Calculations in UPET with PET-MAD-S 1.6 are used here. They should find the strain along [001] under uniaxial stress at which BaCdBiF (P4/nmm) reaches a uniaxial stress of 0.4 GPa, within 0.1 GPa. The choice of settings is fixed. Calculations can be done at -2, -1, +1 and +2 %, and at no other values.

We start at -1 %. The result is -0.2 GPa. We know that more stretching needs more tensile stress. The current value is too low. This points to +2 % as the next setting. The result is 0.5 GPa. Close enough. The target of 0.4 GPa is reached, and the search ends after two runs.